## Picking out one of the crystals of space group Cm by its band gap

Here we have 16 crystals of space group Cm, and we want the one whose band gap is 1.372 eV, within 0.100 eV. We'll compute band gap candidate by candidate with r2SCAN in VASP 6.6.1. Before any of this, the crystal structures were relaxed using LDA. We already have the mean atomic mass for every candidate, listed below.

| candidate | mean atomic mass (u) |
|---|---|
| YSc3InN5 | 41 |
| AlIn4Sb2P3 | 82 |
| Hg6Te3SeS2 | 144 |
| AlGa4As5 | 68 |
| VCd2AsO7 | 42 |
| AlGa3AsPN2 | 46 |
| TaVSb2O10 | 45 |
| ZnPb2SeS2 | 104 |
| MnPdSeO | 64 |
| Ga2Cd3GeO8 | 48 |
| GePbSe3 | 103 |
| TiZnTeO6 | 37 |
| AlB5N6 | 14 |
| GaInSb2 | 107 |
| TaSiGe | 94 |
| ZnCd2Hg3Te6 | 138 |

For crystals of space group Cm, a higher mean atomic mass has mostly gone with a smaller band gap in earlier results, so that's a useful guide here.

We start with AlIn4Sb2P3, and its band gap comes out at 0.000 eV. Since the result is below the target, we pick AlGa3AsPN2 with its lower mean atomic mass of 46 u. That gives 0.000 eV. Too low. Next is AlB5N6, whose mean atomic mass is lower at 14 u, and it gives 5.210 eV. The linear estimate from the last two results says mean atomic mass should be about 38 u. We take TiZnTeO6, with 37 u, the closest left, and get 2.183 eV. From a straight line through the last two results, the target sits at about 43 u in mean atomic mass. Nearest of the remaining candidates is VCd2AsO7 (42 u), which gives 3.304 eV. So VCd2AsO7 took us further from the target, even though mean atomic mass said otherwise. Mean atomic mass is only a rough guide, and the search continues. Since the result is above the target, we pick TaVSb2O10 with its higher mean atomic mass of 45 u. That gives 1.446 eV. This crystal fits, and the search ends after six runs.